Sought: the biaxial strain in the (0001) plane at which Ta2Nb3N5 (P-6m2) has a density of 10.97 g/cm³, within 0.03 g/cm³. Calculations with PBE in VASP. Only the settings -2.25, -1.5, -0.75 and 0 % are available for runs.

Run 1 at -0.75 %: 10.92 g/cm³. It is known that stretching a crystal usually lowers its density. With the value too low, this favours -2.25 %, which gives 11.20 g/cm³.

The target lies between the results at -2.25 % and -0.75 %, so next -1.5 %: 11.06 g/cm³. The available settings cannot reach 10.97 g/cm³ within tolerance. It falls between the results for the neighbours -1.5 % and -0.75 %, of which -0.75 % is nearer at 10.92 g/cm³. Linear interpolation suggests a setting of about -1.02 %.

The table lists every run in the order performed.

```
strain (%),density (g/cm³)
-0.75,10.92
-2.25,11.20
-1.5,11.06
```